The problem is to find which of 11 crystals that contain zinc has an effective hole mass of 0.20 mₑ, within 0.01 mₑ. The effective hole mass is calculated with LDA in SIESTA, for one candidate at a time. We begin from the values of minimum direct gap found in earlier calculations, which are given for each candidate in the table.

| candidate | structure | minimum direct gap (eV) |
|---|---|---|
| ZnBeS2 | P-6m2 | 1.799 |
| Zn5HgTe6 | P3m1 | 0.669 |
| Mg3ZnO4 | Cm | 2.542 |
| Zn5Te4Se | Cm | 1.144 |
| Zn4TeSe2S | P3m1 | 0.394 |
| MgZn2CdSe4 | P3m1 | 1.064 |
| Zn5HgS6 | Pm | 1.480 |
| ZnInPS | R3m | 0.822 |
| CaZn2N2 | P-3m1 | 1.104 |
| Mg3Zn3Te5Se | P3m1 | 1.011 |
| Zn4TeSe2S | Cm | 1.079 |

The choice is guided by a tendency seen in earlier results for crystals that contain zinc: a larger minimum direct gap mostly goes with a larger effective hole mass.

Starting with CaZn2N2, we obtain 0.33 mₑ. The result exceeds the target. We therefore turn to Mg3Zn3Te5Se, whose minimum direct gap is smaller at 1.011 eV, and obtain 0.34 mₑ. The result for Mg3Zn3Te5Se does not follow the expected tendency, moving away from the target. We conclude that the minimum direct gap is not all that counts and carry on. Since the value is too high, the next candidate should have a smaller minimum direct gap. We choose ZnInPS (0.822 eV), which gives 0.20 mₑ. The result matches the target of 0.20 mₑ within the tolerance, so this is the crystal we were looking for.